This entry documents a search for the pressure at which CdO (rock salt) attains a lattice parameter a of 4.720 Å (tolerance 0.007 Å), using r2SCAN in VASP 6.6.1. Calculations are available only at the following settings: 0, 4, 8 and 16 GPa.

The first run, at 8 GPa, gives 4.650 Å.

As pressure usually shortens the lattice parameters, and the value obtained so far was too low, the search continued with 4 GPa. The result was 4.685 Å.

A straight line through the last two runs reaches the target at about 0.0 GPa. The nearest available setting is 0 GPa, which gives 4.724 Å.

As the result falls within the tolerance, the search is complete.